The question: which of 13 crystals that contain iron has a formation energy of -1.53 eV/atom, within 0.06 eV/atom? The formation energy is calculated with PBEsol in VASP, one candidate at a time.

For each candidate, earlier calculations provide the mean nearest-neighbour distance. These values are collected below.

| candidate | structure | mean nearest-neighbour distance (Å) |
|---|---|---|
| HfFe2MoSb2 | R3m | 2.480 |
| LiFeS2O8 | C2/m | 1.556 |
| Fe5SiB2 | I4/mcm | 2.084 |
| Fe2CoPd | P-6m2 | 2.493 |
| CaMgFeH6 | F-43m | 1.746 |
| FeCoPd | P3m1 | 2.483 |
| CeFeRu | Imma | 2.607 |
| CdFe2SiO6 | P-3m1 | 1.873 |
| Fe2CoNi | Pmmm | 2.472 |
| Fe4TeSe3 | Pmm2 | 2.444 |
| CdFeCo2 | P4/mmm | 2.476 |
| VFeNi6 | Fm-3m | 2.476 |
| CrFe2 | Fmmm | 2.405 |

Earlier results for crystals that contain iron show a trend. Those with a larger mean nearest-neighbour distance mostly have a higher formation energy. We use this to guide the choice.

Starting with Fe4TeSe3, we obtain -0.08 eV/atom. We are above the target. We pick a crystal with a smaller mean nearest-neighbour distance. That is LiFeS2O8, with 1.556 Å, and it gives -1.56 eV/atom. This is the crystal we were looking for. Its result matches the target, -1.53 eV/atom.